Target: an effective electron mass of 0.5 mₑ, within 0.1 mₑ, among 9 crystals of three elements. Method: MS2 in VASP 6.6.1, one candidate per run. All calculations start from structures that were relaxed earlier with PBEsol.

The following values of minimum direct gap come from earlier calculations on the candidates.

| candidate | minimum direct gap (eV) |
|---|---|
| GeSn3O8 (C2/m) | 1.264 |
| TiSiO4 (P6_3mc) | 4.493 |
| ZrHf3O8 (P-42m) | 4.767 |
| YInN2 (I4_1/amd) | 1.642 |
| MgGeN2 (Pna2_1) | 2.990 |
| SnSiO4 (P6_3mc) | 3.375 |
| ScAlO3 (R3c) | 5.424 |
| Si3SnO8 (C2) | 3.924 |
| Hf3GeO8 (C2/m) | 2.685 |

Earlier results for crystals of three elements show that those with a larger minimum direct gap mostly have a larger effective electron mass. This guides the choice of the next candidate.

We start with Si3SnO8. Its effective electron mass comes out as 0.7 mₑ. The result lies above the target, which points to a smaller minimum direct gap. The next candidate is SnSiO4, with 3.375 eV, and it gives 0.5 mₑ. The deviation is within the tolerance. The crystal sought has therefore been found after two runs.